We want the biaxial strain in the (001) plane at which AlBN2 (Pca2_1) has a minimum direct gap of 5.0 eV. A tolerance of 0.1 eV is allowed. The runs use r2SCAN in VASP 6.6.1. The setting is limited to a fixed set. It can take -3, -1.5, 0, +1.5 and +3 %, and nothing in between.

First run: 0 %. Result: 5.3 eV. This is too high. One run does not show which way to go. So a second run is made at −1.5 %. It gives 5.6 eV.

Draw a straight line through the last two points. It hits the target near +1.5 %. The next run is at +1.5 % and gives 5.0 eV. This meets the target of 5.0 eV. The search took three runs.